## Which of the crystals of space group Cmmm has the wanted maximum zone-centre phonon frequency without LO shift

The question is which of 11 crystals of space group Cmmm has a maximum zone-centre phonon frequency without LO shift of 659.8 cm⁻¹, within 10.0 cm⁻¹. The maximum zone-centre phonon frequency without LO shift is calculated for one candidate at a time, with LDA in CP2K.

The mean nearest-neighbour distance of every candidate is known from earlier calculations. It is shown below.

```
candidate,mean nearest-neighbour distance (Å)
SnSiO4,1.82
ZrGeO4,1.92
MoGeO4,1.88
TiSi,2.60
GaMoO4,1.93
GeSnO4,1.91
ZrTi2N,2.09
InMoO4,1.97
VCdO3,1.87
TiSiO4,1.81
CaZnO2,2.02
```

Earlier results for crystals of space group Cmmm show a pattern. Those with a larger mean nearest-neighbour distance mostly have a lower maximum zone-centre phonon frequency without LO shift. This guides our choice among them. The search begins with InMoO4, which gives 794.8 cm⁻¹. Since the result is too high, the next candidate has a larger mean nearest-neighbour distance. It is ZrTi2N, whose mean nearest-neighbour distance is 2.09 Å. The calculation gives 666.5 cm⁻¹. This value is close enough to 659.8 cm⁻¹. The search is complete after two runs.